# Biaxial strain in the (001) plane needed to reach a target in-plane stress for AlGa3O6 (Cm)

Goal: find the biaxial strain in the (001) plane at which AlGa3O6 (Cm) has an in-plane stress of -4.99 GPa within 1.00 GPa, using PBEsol calculations in VASP 6.6.1. Sampling is restricted to -3, -1.5, +1.5 and +3 %, with nothing in between.

Starting at -3 % yields -9.14 GPa. So far the result is too low. Because more stretching needs more tensile stress, the search turns to -1.5 %. The run there gives -4.86 GPa. The target of -4.99 GPa is met within the tolerance, and the search is complete after two runs.